Finding the share of Se replaced by S that gives MgSe (zinc blende) a chosen transverse speed of sound

We want the transverse speed of sound of MgSe (zinc blende) to come to 2.902 km/s, give or take 0.100 km/s, by changing the share of Se replaced by S. Each run is a calculation with r2SCAN in VASP. Only the following settings are available for runs: 0, 25, 50 and 100 %.

The run at 100 % comes first and gives 3.222 km/s.

The result at the extreme setting exceeds the target, which leaves settings on a single side. Of these, 25 % is the next to run, and it returns 2.489 km/s.

If the value changes linearly, the target lies at about 67 %. So we take 50 %, the nearest setting, and find 2.679 km/s.

Between 50 % and 100 %, which are adjacent settings, the result crosses the target of 2.902 km/s. Neither of them is within the tolerance, however. Of the two, 50 % comes closest with 2.679 km/s. Drawing a straight line between the two results, we would expect the target at about 71 %.